# Screening crystals of space group Amm2 that contain oxygen by minimum direct gap

Which of 10 crystals of space group Amm2 that contain oxygen has a minimum direct gap of 2.402 eV, within 0.070 eV? The minimum direct gap is calculated for one candidate at a time with PBEsol in VASP. The candidates and their formation energies from earlier calculations are listed in the table.

| candidate | formation energy (eV/atom) |
|---|---|
| Mg3CdO4 | −2.2386 |
| Hf2SnPbO6 | −2.6483 |
| Li12Ga4SO11 | −1.7638 |
| ScTaPb2O6 | −2.4373 |
| Zr3SiO8 | −3.1667 |
| TlSn2SbO6 | −1.4000 |
| BaSiO3 | −2.7824 |
| SrCa2Ti3O9 | −3.2471 |
| KScSn2O6 | −2.0464 |
| MgTiGeO5 | −2.5446 |

For crystals of space group Amm2 that contain oxygen, earlier results link formation energy and minimum direct gap. A higher formation energy usually comes with a smaller minimum direct gap. The next candidate is chosen on this basis. The first candidate is Zr3SiO8. Its minimum direct gap comes out at 3.515 eV. This is above the target. A candidate with a higher formation energy is needed, and Mg3CdO4 (−2.2386 eV/atom) is chosen. It gives 1.713 eV. By a straight line through the last two results, the target lies near a formation energy of −2.5935 eV/atom. MgTiGeO5 comes closest among the rest (−2.5446 eV/atom) and gives 2.911 eV. A straight line through the last two results puts the target at a formation energy of about −2.4146 eV/atom. Of the candidates left, ScTaPb2O6 is closest, at −2.4373 eV/atom. It gives 2.735 eV. The search ends without a match. The results so far and the rule behind the search put the wanted formation energy between −2.4373 eV/atom and −2.2386 eV/atom. No untried candidate falls in that range. The closest result was for ScTaPb2O6, at 2.735 eV.